### Search over share of S replaced by Se for a specified longitudinal speed of sound of LiGaS2 (I-42d)

The aim is to establish, by PBEsol calculations in the unnamed plane-wave code, the share of S replaced by Se at which the longitudinal speed of sound of LiGaS2 (I-42d) equals 3.82 km/s to within 0.04 km/s. Calculations can only be run at the following settings: 25, 50, 75 and 100 %.

At 50 % the result is 4.32 km/s. That is too high. To establish the direction, a second run at 25 % was made, giving 4.65 km/s. The last step went the wrong way, so the next run was at 100 %, on the other side. It gives 3.81 km/s. This is within tolerance of the target, so the search ends after three runs.

All calculations referred to above are set out below in the order performed.

```
share replaced (%)  longitudinal speed of sound (km/s)
50                                                4.32
25                                                4.65
100                                               3.81
```